Among 11 crystals that contain molybdenum, we search for one whose mean nearest-neighbour distance equals 1.836 Å to within 0.030 Å. Each candidate is calculated in turn with PBE in CP2K.

Each candidate's mean atomic mass, known beforehand, appears in the table below.

\begin{tabular}{lrr}
\hline
candidate & structure & mean atomic mass (u) \\
\hline
WMo3N4 & P-3m1 & 66 \\
Ta2W3MoB2P2 & Pm & 109 \\
ZrHfNb2MoN5 & Imm2 & 62 \\
Hf2WMoSi4 & Pmm2 & 94 \\
WMoPb2O8 & I-4 & 69 \\
TaMoC2 & P4/mmm & 75 \\
Co2RuMo & P4/mmm & 79 \\
AlWMoC & P3m1 & 80 \\
TiMo & Cmmm & 72 \\
TaNbMo2O8 & Cmm2 & 49 \\
WMoO6 & P4/n & 47 \\
\hline
\end{tabular}

Earlier results for crystals that contain molybdenum show that those with a higher mean atomic mass mostly have a larger mean nearest-neighbour distance. This trend guides the choice among the candidates.

A first calculation on Hf2WMoSi4 yields 2.645 Å. This is too high, so a crystal with a lower mean atomic mass is chosen next: WMoO6, with a mean atomic mass of 47 u. It gives 1.815 Å. This crystal is therefore the one being looked for, and the search stops.